We determine the pressure for which the band gap of WS2 (R3m) comes to 0.745 eV, within 0.010 eV, by a sequence of calculations with LDA in GPAW. The crystal structures had previously been relaxed with PBE+D3(BJ). At settings other than 0, 1.5, 3 and 4.5 GPa, no runs could be done.

A first run is made at 3 GPa. It gives 0.672 eV. The result falls short of the target, and one run alone does not show which way the setting should change. A second run at 0 GPa gives 0.851 eV. Drawing a straight line through the two most recent results gives an estimate of about 1.8 GPa. At the nearest available setting, 1.5 GPa, the value is 0.751 eV. The deviation from the target is now within the tolerance, and the search is concluded.